At which strain along [001] under uniaxial stress does the density of Zr3HfTiN5 (Cm) come to 8.45 g/cm³, within 0.01 g/cm³? Calculations with PBEsol, carried out in Quantum ESPRESSO 7.5, are used to answer this. Runs are possible at -2.4, -1.2, 0, +1.2 and +2.4 %, and at no intermediate or other setting.

The search begins at +1.2 %, where the result is 8.37 g/cm³.

The current value is too low. It is known that stretching a crystal usually lowers its density, so the search continues with −1.2 %, which yields 8.45 g/cm³.

This result is acceptable within the tolerance, which ends the search.